Using PBE in Quantum ESPRESSO, we calculate the work function of 10 films with (001) faces that contain selenium one at a time until we find one at 2.55 eV, within 0.09 eV.

The table below lists the mean nearest-neighbour distance of each candidate, taken from earlier calculations.

```
candidate,crystal structure,film,mean nearest-neighbour distance (Å)
TeSe2(001),–,"10 Å, Se at the surface",2.7881
RhSe2(001),Pa-3,6.1 Å,2.4886
LaSe(001),rock salt,15.3 Å,3.0016
TeSe(001),P4/mmm,9.4 Å,2.8212
Co3Se4(001),C2/m,10.7 Å,2.3118
Cr3Se4(001),C2/m,11.4 Å,2.4649
Ti3Se2O4(001),–,"9 Å, Se at the surface",1.9727
Ge3Se2O4(001),–,"9 Å, Se at the surface",1.9727
LaLu2Se3(001),–,"9 Å, Lu at the surface",2.8663
PdSe2(001),Pa-3,9.4 Å,2.4735
```

Earlier results for films with (001) faces that contain selenium show that those with a larger mean nearest-neighbour distance mostly have a smaller work function. We use this to guide the choice of candidates.

We started with Co3Se4(001), which gives 5.01 eV.

That is too high, so the next candidate should have a larger mean nearest-neighbour distance. We chose LaSe(001), whose mean nearest-neighbour distance is 3.0016 Å, and it gives 2.52 eV.

That matches the target of 2.55 eV within the tolerance, and the search ends after two runs.